This exercise looks for a work function of 4.779 eV, within 0.040 eV, among 10 films with (010) faces. Candidates are run one after the other with PBEsol in GPAW 26.7.0.

Earlier calculations give the mean nearest-neighbour distance for every candidate. These values are collected in the following table.

```
candidate,crystal structure,film,mean nearest-neighbour distance (Å)
CuAuSn2(010),Pnnm,7.3 Å,2.645
Nb2AsP(010),Pc,9.6 Å,2.495
CoCuSi2(010),Pmc2_1,16.9 Å,2.288
PdSeS(010),P2_1/c,11.5 Å,2.268
Mn2Fe3Co5(010),–,"10 Å, Mn at the surface",2.389
Zn3CdS4(010),Amm2,14.0 Å,2.280
PdSe2(010),Pa-3,9.4 Å,2.452
HfMoSi(010),Pnma,3.5 Å,2.466
Ge3Sn3S4O8(010),–,"7 Å, S at the surface",1.985
ZrPtSi2(010),Pmn2_1,11.5 Å,2.510
```

Earlier results for films with (010) faces suggest a rule. Those with a larger mean nearest-neighbour distance mostly show a smaller work function, and this steers the choice.

First we calculate CoCuSi2(010): the work function is 4.098 eV. This is too low, so the next candidate has a smaller mean nearest-neighbour distance: PdSeS(010), with 2.268 Å. It gives 4.775 eV. This crystal meets the target of 4.779 eV, and the search stops here.